**Finding the biaxial strain in the (0001) plane that gives PtSnSe4 (P-3m1) a desired volume per atom**

Calculations with vdW-DF-cx in SIESTA are used to determine the biaxial strain in the (0001) plane at which PtSnSe4 (P-3m1) reaches a volume per atom of 23.494 Å³, allowing a deviation of 0.007 Å³. Calculations are available only at -0.75, 0, +0.75 and +1.5 %, so the answer can be given only in terms of these settings.

At 0 %, the initial run produces 23.370 Å³.

It is established that stretching a crystal usually gives it more volume. As the value found up to this point is too low, the search continued at +1.5 %, where the calculation gave 23.491 Å³. No further calculation is required, as this result already lies within the tolerance.